Finding the strain along [100] under uniaxial stress that gives Sr2HfTiO6 (P4/mmm) a chosen uniaxial stress

The question is: what strain along [100] under uniaxial stress brings the uniaxial stress of Sr2HfTiO6 (P4/mmm) to -2.677 GPa, to within 0.500 GPa? The calculations use SevenNet-0 in SevenNet. Only the following settings can be used in a run: -2, -1, +1 and +2 %.

The first setting tried is +2 %, which gives 4.652 GPa. The next run uses -1 % and gives -2.424 GPa. This choice follows from two facts: the value so far is too high, and more stretching needs more tensile stress. With -2.424 GPa at -1 %, the target of -2.677 GPa is met.